**Searching among films that contain sulfur for a given work function**

This search runs through 10 films that contain sulfur to find a work function of 4.670 eV, allowing 0.100 eV. Calculations with PBEsol in VASP are done for one crystal at a time.

The table lists the mean nearest-neighbour distance of each candidate, taken from earlier calculations.

```
candidate         crystal structure                     film  mean nearest-neighbour distance (Å)
Zr4SN4O(001)                      –    8 Å, S at the surface                                 2.12
PtS(101)                   P4_2/mmc                    6.0 Å                                 2.25
Ti3Nb3S2O10(100)                  –   10 Å, S at the surface                                 2.00
NiSbS(001)                    P2_13                   11.7 Å                                 2.35
RhWS2O2(010)                   Cmmm                    8.0 Å                                 2.10
NaMoSO(11-20)                   R3m                    4.6 Å                                 2.15
Ir5S2O8(100)                      –   11 Å, S at the surface                                 1.99
SmS(001)                  rock salt                    5.7 Å                                 2.82
CsTmS2(11-20)                  R-3m                    4.0 Å                                 2.79
Ni3TeS2(001)                      –  14 Å, Te at the surface                                 2.30
```

In earlier results for films that contain sulfur, the mean nearest-neighbour distance and the work function mostly move in opposite directions: a larger mean nearest-neighbour distance comes with a smaller work function. The search uses this.

CsTmS2(11-20) is calculated first and gives a work function of 4.557 eV. The result falls short of the target. The next candidate should have a smaller mean nearest-neighbour distance, and NiSbS(001), at 2.35 Å, is chosen. It yields 4.689 eV. The target was 4.670 eV. This crystal meets it within the tolerance, so the search stops here.